The biaxial strain in the (001) plane at which SiGe5N8 (Pm) reaches a target density

At which biaxial strain in the (001) plane does the density of SiGe5N8 (Pm) reach 4.83 g/cm³, within 0.01 g/cm³? This is answered by calculations with PBE in GPAW. Within this protocol, a run can be made at each of -0.8, 0, +0.8 and +1.6 %, and at no setting outside this list.

Starting at +1.6 %, the result is 4.69 g/cm³. Because stretching a crystal usually lowers its density, a result that is too low tells us which side to search next. The protocol takes 0 % and obtains 4.78 g/cm³. A linear estimate from the last two points puts the target near -0.89 %, so the run is made at -0.8 %, the closest setting available, and gives 4.83 g/cm³. The result lies close enough to the target of 4.83 g/cm³, and the search stops after three runs.